# Screening crystals of the CsCl type for a chosen mean nearest-neighbour distance

I go through 12 crystals of the CsCl type one by one, calculating the mean nearest-neighbour distance with SevenNet-0 in SevenNet 0.13.0, until one is within 0.020 Å of 2.187 Å.

The mean atomic mass of each candidate, known before the search:

```
candidate	mean atomic mass (u)
AlNi	42.84
ScRu	73.01
TiIr	120.04
AlRh	64.95
ZrIr	141.72
ZrRh	97.07
HfIr	185.36
InSn	116.76
CoCu	61.24
ZrRu	96.15
NiB	34.75
AlIr	109.60
```

Among crystals of the CsCl type, a higher mean atomic mass has mostly gone with a larger mean nearest-neighbour distance in earlier results, so I let the mean atomic mass guide my choice. Run 1 is CoCu, giving 2.461 Å. Above target, so I go to NiB, with a lower mean atomic mass of 34.75 u, and get 2.174 Å. That is the one. I stop here.